## Selecting from crystals that contain nitrogen by shear modulus

Among 13 crystals that contain nitrogen, which one has a shear modulus of 149.72 GPa (within 5.00 GPa)? We compute candidates singly with MACE-MPA-0 in MACE. The table below lists the formation energy for each candidate, taken from earlier calculations.

| candidate | formation energy (eV/atom) |
|---|---|
| Ge2PNO (Cc) | -0.4306 |
| TaNbN2 (Pc) | -0.9881 |
| Hf3VCN3 (Amm2) | -1.4521 |
| TiVCrN3 (P3m1) | -1.1106 |
| GaAlN2 (P3m1) | -0.9922 |
| YSc3In2P5N (C2/m) | -0.8365 |
| Sc2Ga2P3N (I4/mmm) | -0.6833 |
| ZrTi4N5 (R-3m) | -1.7435 |
| AlGaPN (Cm) | -0.5861 |
| YGaIn2N4 (Pm) | -0.4325 |
| TaNb5N6 (P3m1) | -0.7841 |
| Hf5NbC3N3 (P3m1) | -1.3730 |
| Ti2Ta4N3 (C2/m) | -1.0756 |

Earlier results for crystals that contain nitrogen show that those with a higher formation energy mostly have a lower shear modulus. We use this to guide the choice. A first calculation for TiVCrN3 yields 108.48 GPa. Since the value is too low, we choose Hf3VCN3, with a lower formation energy of -1.4521 eV/atom, and obtain 142.40 GPa. We need a lower formation energy and take ZrTi4N5, with -1.7435 eV/atom. It returns 149.79 GPa. This meets the target 149.72 GPa, so this crystal is the one we look for. The search ends after three runs.